This section determines the biaxial strain in its plane for which the ionisation energy of SnSe (single layer) is 4.56 eV within 0.03 eV. All runs use HSE06 in VASP. The crystal structures had been relaxed with PBEsol before these calculations. Runs are available at 0, +1.5, +3 and +4.5 % and at no intermediate or further settings.

A first run at 0 % results in 4.35 eV. The first run used a setting at one end of the available range, and the result was too low. Only settings on one side are therefore left, and +1.5 % was run next. It gave 4.58 eV. Since this is close enough to 4.56 eV, the search is complete. The interpolated setting that gives exactly 4.56 eV is about +1.37 %.